The question is at which biaxial strain in the (0001) plane the density of Sn4Se3S5 (P3m1) reaches 5.017 g/cm³, within 0.010 g/cm³. Calculations with PBE+D3(BJ) in GPAW answer it. Values can be obtained at 0, +1, +2 and +3 %, but not in between.

Starting at 0 %, the value is 5.106 g/cm³. The result so far is too high. Since stretching a crystal usually lowers its density, the next setting is +1 %. It gives 5.047 g/cm³. The direction was right, but the step was too small. A run further on, at +3 %, gives 4.946 g/cm³. A straight line through the last two runs reaches the target at about +1.6 %. The nearest setting available is +2 %. It gives 4.994 g/cm³. The best available setting is +2 %, with 4.994 g/cm³. It is not within the tolerance of the target, 5.017 g/cm³. The target falls between the results of the neighbouring settings +1 % and +2 %. Interpolating linearly between them gives about +1.6 %.

The following table gives every run in this section, in the order in which it was carried out.

```
strain (%)	density (g/cm³)
0	5.106
1	5.047
3	4.946
2	4.994
```